## Search among crystals with the Heusler structure that contain iron for a target lattice parameter a

We have been working through 9 crystals with the Heusler structure that contain iron to find one with a lattice parameter a of 5.71 Å, within 0.03 Å, by calculating the lattice parameter a of each candidate in turn with LDA in GPAW. The following table lists the candidates together with their mean atomic mass, known in advance.

| candidate | mean atomic mass (u) |
|---|---|
| MnFe2Si | 48.68 |
| AlFe2Sn | 64.35 |
| FeIr2Sn | 139.75 |
| GaFeCo2 | 60.86 |
| MnAlFe2 | 48.40 |
| TiGaFe2 | 57.32 |
| VBeFe2 | 42.91 |
| FeRu2Sn | 94.17 |
| FeOs2Sn | 138.75 |

Earlier results for crystals with the Heusler structure that contain iron show that those with a higher mean atomic mass mostly also have a larger lattice parameter a, and this was used to guide the choice of candidates.

For MnAlFe2, the first candidate, the lattice parameter a turned out to be 5.54 Å. This is too low, so we turned next to a crystal with a higher mean atomic mass, namely AlFe2Sn, whose mean atomic mass is 64.35 u. It gave 5.86 Å. Drawing a straight line through the two most recent results points to a mean atomic mass of roughly 56.87 u. Among the candidates left, TiGaFe2 lies closest, at 57.32 u, and its calculation returned 5.70 Å. With this result the sought crystal had been found, and no further candidates were examined.